**Dependence of the minimum direct gap of ScAlGaN3 (P3m1) on shear strain between [0001] and [11-20]**

At which shear strain between [0001] and [11-20] does the minimum direct gap of ScAlGaN3 (P3m1) come to 2.376 eV, within a tolerance of 0.008 eV? This is established through calculations with r2SCAN+rVV10 using VASP. Calculations can be performed only at the following settings: 0, +1.8, +3.6 and +5.4 %.

The first run, at 0 %, gives 2.430 eV.

A result above the target at the outermost setting leaves only one direction open for the search. The calculation proceeds to +1.8 %, which gives 2.370 eV.

This value lies within the tolerance, and the search concludes.